Runs with PBEsol in Quantum ESPRESSO are used to determine the biaxial strain in the (001) plane at which SiGe2CN4O2 (P1) has a density of 4.27 g/cm³, within 0.01 g/cm³. The settings open to calculation are limited to -3, -2, -1 and 0 %.

The initial calculation, at 0 %, returns 4.11 g/cm³. At this stage the result is too low. It is known that stretching a crystal usually lowers its density, so the search moved to -2 %, which gave 4.23 g/cm³. A straight line through the last two runs reaches the target at about -2.7 %. The nearest available setting is -3 %, which gives 4.29 g/cm³. No setting meets the tolerance. The target of 4.27 g/cm³ lies between the results for the neighbouring settings -3 % and -2 %, but neither is close enough. The nearer is -3 %, with 4.29 g/cm³, and a straight line between the two results reaches the target at about -2.7 %.